Can one of 14 films that contain titanium reach an ionisation energy of 7.2 eV? A match within 0.2 eV counts. We test candidates one after another with HSE06, run in VASP. These calculations start from structures that were already relaxed with PBE.

The band gap of every candidate is already known from earlier calculations. Here they are.

| candidate | crystal structure | film | band gap (eV) |
|---|---|---|---|
| HfTiO4(010) | P2_1/m | 5.5 Å | 5.3 |
| Ba2TiO4(001) | I4/mmm | 20.2 Å | 3.2 |
| TiSiO4(100) | Cmmm | 9.4 Å | 2.1 |
| ZrHfTi2O8(100) | I-4m2 | 10.2 Å | 4.5 |
| MgTi2O5(001) | Cmcm | 10.1 Å | 3.9 |
| TiO2(100) | C2/m | 17.6 Å | 4.3 |
| TiSiC2(11-20) | P6_3mc | 8.0 Å | 1.7 |
| Zr3Ti3S4O8(001) | – | 8 Å, S at the surface | 2.5 |
| TiSnO4(110) | I4_1md | 9.5 Å | 3.9 |
| ZrTiO4(100) | I-4m2 | 3.9 Å | 5.3 |
| TiC(110) | zinc blende | 11.7 Å | 0.8 |
| TiHgN2(11-20) | P3m1 | 6.9 Å | 2.4 |
| TiGe2O6(001) | C2 | 17.6 Å | 5.7 |
| RbNaTiF6(110) | F-43m | 9.0 Å | 6.3 |

The choice follows a trend seen in earlier results for films that contain titanium. In these crystals, the ionisation energy mostly rises with the band gap. A larger band gap usually means a higher ionisation energy.

1. First up is RbNaTiF6(110), with an ionisation energy of 10.0 eV.
2. To bring the value down, we need a smaller band gap. MgTi2O5(001) has 3.9 eV and gives 7.2 eV.

The result is within the tolerance of the target value. This crystal is the answer.